# Selecting a crystal from crystals of space group R3m that contain nitrogen by its bulk modulus

Among 10 crystals of space group R3m that contain nitrogen, we seek one whose bulk modulus equals 197.62 GPa within 4.00 GPa, evaluating the candidates one after another with SevenNet-0 in SevenNet. The formation energy of each candidate is known from earlier calculations and is listed in the following table.

| candidate | formation energy (eV/atom) |
|---|---|
| TiMoCN | −0.82 |
| Hf4TiCN4 | −1.64 |
| Zr2Hf2NbN5 | −1.60 |
| Al4InN5 | −1.06 |
| Hf2GeN4 | −1.09 |
| Li2Zn2PN | −0.32 |
| Hf2Ti2TaN5 | −1.62 |
| TiMoN | −0.98 |
| Hf3TiC3N | −1.19 |
| Hf2TiN2 | −1.50 |

For crystals of space group R3m that contain nitrogen, earlier results indicate that the bulk modulus is mostly lower where the formation energy is higher, and the search made use of this.

We begin with Al4InN5, which gives 186.15 GPa. To raise the result, we choose a crystal with a lower formation energy, Hf2GeN4 at −1.09 eV/atom, which gives 196.24 GPa. This crystal therefore meets the target of 197.62 GPa, which completes the search after two runs.